For AlTlAsP (P3m1), which share of As replaced by Sb gives a volume per atom of 24.929 Å³ within 0.200 Å³? Calculations with PBEsol in VASP 6.6.1 answer this. We can run at 0, 33.3, 66.7 and 100 % and at no other setting.

Run 1 at 33.3 % gives 25.897 Å³. Too high, and one point cannot show the trend. Second run at 0 %: 24.875 Å³. The target was 24.929 Å³. This result is within the tolerance, so the search stops. An exact 24.929 Å³ would fall near 1.8 %, interpolated between runs.